**Strain along [0001] under uniaxial stress as a control parameter for the minimum direct gap of ZnCdSn2O6 (R3)**

The minimum direct gap of ZnCdSn2O6 (R3) was calculated with VASP 6.6.1 at the LAK level for several values of the strain along [0001] under uniaxial stress, until a value of 2.007 eV was reached within 0.004 eV. Prior to these calculations, all structures were relaxed at the PBE level. The search is limited to the values 0, +1.2, +2.4 and +3.6 %, at which calculations can be performed.

The first calculation, performed at 0 %, yielded 2.031 eV.

The first run sat at the edge of the available settings and exceeded the target. The search therefore moved inward to +1.2 %, where the result was 2.008 eV.

With this value, the target is reproduced within the tolerance, and the search was terminated.